We look among 10 crystals of space group Fm-3m that contain oxygen for one with a Young's modulus of 149.2 GPa, within 4.0 GPa. Each candidate is calculated separately with MACE-MPA-0 in MACE.

From earlier calculations we have the following values of formation energy for the candidates.

| candidate | formation energy (eV/atom) |
|---|---|
| CsLiTa2O6 | −2.601 |
| Ba2ZrRuO6 | −2.658 |
| ScPb2AsO6 | −1.914 |
| Na2TaNbO6 | −2.679 |
| Ba2BiPO6 | −2.207 |
| LaYTi2O6 | −3.235 |
| LuYAl2O6 | −3.320 |
| NaScTa2O6 | −2.638 |
| Sr2ScRuO6 | −2.613 |
| BaCaTi2O6 | −3.210 |

Previous results for crystals of space group Fm-3m that contain oxygen indicate that the Young's modulus is mostly lower when the formation energy is higher. That helps us choose among the candidates. We start with LaYTi2O6 and obtain 222.0 GPa. The value exceeds the target. Next is Ba2ZrRuO6, with a higher formation energy, namely −2.658 eV/atom. The calculation gives 208.8 GPa. The value exceeds the target, so Ba2BiPO6, with a higher formation energy of −2.207 eV/atom, comes next and gives 149.7 GPa. This is the crystal that meets the target of 149.2 GPa, so the search is complete.